### A screen of crystals that contain lithium for a chosen formation energy

Among 11 crystals that contain lithium, we look for a formation energy of -1.23 eV/atom. A deviation of up to 0.09 eV/atom is accepted. Candidates are calculated one by one with revPBE, using SIESTA 5.4.2. We already know the volume per atom of every candidate from earlier calculations. Here they are.

```
candidate   structure  volume per atom (Å³)
Li2AlAgN2      Pmn2_1                  11.2
Li2WGeO6         P4/m                  10.7
Li2NbSbO6          R3                  11.2
LiNbO3            R-3                  11.9
LiAl3        P6_3/mmc                  16.5
LiY3Zn2Pd2       R-3m                  23.3
Na2LiSbO4       P-6m2                  14.3
LiZn        CsCl type                  14.6
Na2Li2SeS3       P3m1                  21.8
Li2TiWO6         P4/m                  11.0
Li2NbBiO6          R3                  12.0
```

For crystals that contain lithium, a larger volume per atom mostly means a higher formation energy. We use this to choose the next candidate.

We start with Li2NbBiO6. The result is -1.73 eV/atom. Below the target. Next candidate: LiZn, with a larger volume per atom of 14.6 Å³. Result: -0.14 eV/atom. Too high. We move to a smaller volume per atom and pick Na2LiSbO4, whose volume per atom is 14.3 Å³. This gives -1.17 eV/atom. That matches the target. The search stops here.